## Adjusting biaxial strain in the (0001) plane to reach a chosen mean nearest-neighbour distance for GaInSbAs (P3m1)

Runs with r2SCAN in the unnamed plane-wave code are used to pin down the biaxial strain in the (0001) plane at which the mean nearest-neighbour distance of GaInSbAs (P3m1) equals 2.596 Å, to within 0.001 Å. For reference, the available settings are -0.75, 0, +0.75 and +1.5 %, and no others.

The first run, at +0.75 %, gives 2.607 Å. Because stretching a crystal usually moves its atoms apart, and the current value is too high, -0.75 % is the setting to try next. It gives 2.596 Å. Inside the tolerance, so no further runs are needed. Two runs in all.